My question here is simple: what biaxial strain in the (001) plane brings the density of In4Ni6AgPd (Pmm2) to 8.78 g/cm³, give or take 0.01 g/cm³? To find out, I ran PET-OMAD-S calculations in UPET 0.3.1. I could only run the calculations at 0, +0.75, +1.5 and +2.25 %, so the answer has to come from those settings.

I began with +1.5 %, which gives 8.63 g/cm³.

So far the value was too low. It is well established that stretching a crystal usually lowers its density, so the next setting to try was 0 %, and it gave 8.78 g/cm³. That is close enough to the target of 8.78 g/cm³, so the search ends after two runs.